Which of 9 crystals that contain lutetium has a volume per atom of 29.96 Å³, within 0.60 Å³? The volume per atom is calculated for one candidate at a time with r2SCAN+SOC in the unnamed code. For all candidates, the mean atomic mass is available in advance, as follows.

```
candidate   structure  mean atomic mass (u)
LuTaS2          P-6m2                 105.0
Lu2BiP         P4/nmm                 147.5
Lu2O3             R3m                  79.6
Lu3Sb2S         P-3m1                 133.4
LuAl3        P6_3/mmc                  64.0
Lu2BiAs        P4/nmm                 158.5
LuScAs2O8       I-4m2                  41.5
Lu2BiN         P4/nmm                 143.2
LuIn3      Cu3Au type                 129.9
```

The selection is guided by a trend seen in earlier results for crystals that contain lutetium: those with a higher mean atomic mass tend to have a larger volume per atom.

Calculation begins with Lu3Sb2S, which gives 24.89 Å³.

The result is too low, so a crystal with a higher mean atomic mass is taken next: Lu2BiAs, with a mean atomic mass of 158.5 u. It gives 30.03 Å³.

This crystal therefore meets the requirement, and the search concludes after two runs.